Target: density of WMo3N4 (P6_3mc) equal to 11.35 g/cm³ within 0.01 g/cm³, varying pressure. Method PET-OMAD-S, code UPET. Only 0, 2.5, 5 and 7.5 GPa can be run, and nothing in between.

Starting at 0 GPa gives 11.11 g/cm³. The last value is too low, and pressure raises the density. The next setting is therefore 5 GPa, with a result of 11.27 g/cm³. A straight-line estimate through the last two runs gives about 7.5 GPa. Running the nearest setting, 7.5 GPa, yields 11.35 g/cm³. That is close enough to 11.35 g/cm³ to be within the tolerance, so no further runs are needed.